Among 8 sheets that contain selenium, we looked for an electron affinity of 3.78 eV to within 0.06 eV, calculating one candidate at a time with r2SCAN in VASP 6.6.1. The structures used here had been relaxed beforehand with r2SCAN+D3(BJ).

Each candidate's band gap had been calculated earlier. These values are given below.

| candidate | form | band gap (eV) |
|---|---|---|
| Sb4Te5Se | single layer | 0.76 |
| ZrHf2Se2S4 | 2 layers | 1.17 |
| GeAsSe | 2 layers | 2.10 |
| GaIn5Te3Se3 | single layer | 1.90 |
| Ga4TeSe3 | 2 layers | 1.70 |
| SnSeS | 2 layers | 1.17 |
| Bi2TeSe2 | single layer | 1.48 |
| AlSe | single layer | 1.94 |

We used a trend from earlier results for sheets that contain selenium: those with a larger band gap mostly have a smaller electron affinity.

1. For Sb4Te5Se, the first candidate, the result was 4.25 eV.
2. Since the result was too high, we chose ZrHf2Se2S4, with a larger band gap (1.17 eV). Its result was 5.12 eV.
3. ZrHf2Se2S4 did not follow the rule of thumb: its result lay further from the target. The band gap was not all that mattered, so we kept going. Since the result was too high, we chose GeAsSe, with a larger band gap (2.10 eV). Its result was 3.79 eV.

The target was met by GeAsSe at 3.79 eV.